The question here is which of 13 crystals of four elements has a minimum direct gap of 3.178 eV, within 0.200 eV. The minimum direct gap is calculated one candidate at a time with HSE06 in VASP 6.6.1. The geometries were taken from an earlier relaxation with PBEsol.

The following table lists the candidates together with their known mean atomic mass.

```
candidate           mean atomic mass (u)
Zn3Hg3SeS5 (P3m1)                     86
KTlPb2I6 (P4/mmm)                    142
YScAl2O6 (Imm2)                       28
Mg4TiSiO8 (P3m1)                      22
Sr2HfSnO6 (I4/m)                      57
ScInBi2O6 (R-3)                       67
Ti2GeSnO8 (Cmm2)                      35
Rb4NbGaF12 (P-3m1)                    41
CsBaI2Cl (Pmmm)                      112
ZnCdTeSe (Pmm2)                       96
GeSnSeS (R3m)                         76
ZrHf2TiSe8 (I-42m)                    94
Sr2GaSbO6 (Fm-3m)                     46
```

Since earlier results for crystals of four elements show that a higher mean atomic mass mostly goes with a smaller minimum direct gap, the mean atomic mass serves as a guide in this search.

1. The search begins with Sr2GaSbO6. Its calculated minimum direct gap is 2.811 eV.
2. That is below the target, so we choose Ti2GeSnO8, whose mean atomic mass of 35 u is lower. It gives 3.299 eV.

This is the crystal that was looked for, so the search ends here.